I searched for the strain along [001] under uniaxial stress at which the calculated minimum direct gap of BaLiAgGeSe4 (I-4) equals 0.698 eV within 0.006 eV. All runs used WC in SIESTA 5.4.2. I could run the calculations only at the following settings: 0, +1, +2 and +3 %.

My first calculation was made at +1 % and gave 0.653 eV. The value was too low. Since one run alone does not indicate the direction, a second run followed at 0 %, giving 0.627 eV. From a straight line through the previous two runs, I estimated about +2.7 %. The nearest setting available was +3 %, where the value came out as 0.711 eV. Because the target lies between the results for +1 % and +3 %, the next setting was +2 %, giving 0.681 eV. This search found no suitable setting. For the neighbouring settings +2 % and +3 %, the results lie on either side of 0.698 eV, each outside the tolerance. I take +3 %, at 0.711 eV, as the closest, and linear interpolation suggests about +2.6 %.